To pin down the biaxial strain in the (10-10) plane at which CoAuAs2 (P-3m1) had a density of 9.57 g/cm³, within 0.02 g/cm³, a series of PBE runs was made in CP2K 2026.2. Only a fixed set of settings was available for the simulations: -1.5, 0, +1.5 and +3 %.

The initial run was made at -1.5 % and gave 9.90 g/cm³. The value so far was too high. Since stretching a crystal usually lowers its density, the next run used +1.5 %, which gave 9.70 g/cm³. A linear estimate from the last two runs put the target near +3.4 %, so the run was made at +3 %, the closest setting available. It gave 9.58 g/cm³. This result fell within the tolerance, so no further runs were needed. In all, the search took three runs.